For HfSn3S8 (single layer), we look for the biaxial strain in its plane that gives a film height of 2.95 Å (within 0.01 Å). Calculations with PBEsol in VASP 6.6.1 will tell us. The available settings are -1, 0, +1 and +2 %. No values in between can be computed here.

The first run is at -1 %. It gives 2.98 Å.

The first run sat at the edge of the available settings. Its result was too high, so every remaining candidate lies on one side. We try 0 % and get 2.95 Å. This is within the tolerance, and the search ends. In total we made two runs.